Which of 8 mercury-doped crystals that contain antimony has a substitution energy of 0.55 eV, within 0.01 eV? The substitution energy is calculated with PBEsol in the unnamed code, one candidate at a time.

The table below gives the distance to the site's neighbours of every candidate, taken from earlier calculations.

```
candidate     crystal structure                      defect  mean distance to neighbours (Å)
Al6InSb7                    R3m  Hg-doped, cell of 56 atoms                            2.751
Ta2AgSb3                  P-4m2  Hg-doped, cell of 24 atoms                            2.849
GaAlSb2                   I-42d  Hg-doped, cell of 40 atoms                            2.748
Zn2Sn2SbAs3                  C2  Hg-doped, cell of 32 atoms                            2.643
In3Sb2P                    P3m1  Hg-doped, cell of 24 atoms                            2.741
AlGaIn2Sb3As                 Cm  Hg-doped, cell of 32 atoms                            2.717
GaInSb2                      Cm  Hg-doped, cell of 24 atoms                            2.760
AlGaIn2SbAs3                 Pm  Hg-doped, cell of 32 atoms                            2.632
```

For mercury-doped crystals that contain antimony, earlier results suggest that a larger distance to the site's neighbours usually comes with a lower substitution energy, so the choice follows that trend.

For Hg-doped AlGaIn2SbAs3, chosen first, the result is 1.05 eV. The result is above the target. The next candidate should have a larger distance to the site's neighbours, and Hg-doped GaInSb2 (distance to the site's neighbours 2.760 Å) gives 0.56 eV. This matches the target of 0.55 eV within the tolerance. The crystal sought has been found.